## Setting the maximum zone-centre phonon frequency without LO shift of Si (P6_3/mmc) by means of biaxial strain in the (0001) plane

The target is a maximum zone-centre phonon frequency without LO shift of 497.0 cm⁻¹ for Si (P6_3/mmc), with a tolerance of 1.0 cm⁻¹. The setting varied is the biaxial strain in the (0001) plane. Each run uses PBEsol in ABINIT. Calculations are available only at 0, +1.5, +3 and +4.5 %.

The starting point is 0 %. There the value is 504.4 cm⁻¹.
The first run used an extreme setting. Its value was too high. Only settings on one side remain. The next run uses +3 %. It gives 489.6 cm⁻¹.
The straight line through the last two points gives +1.5 %. The nearest possible setting is +1.5 %. There the value is 496.4 cm⁻¹.
The result matches the target of 497.0 cm⁻¹ within the tolerance. No further run is needed.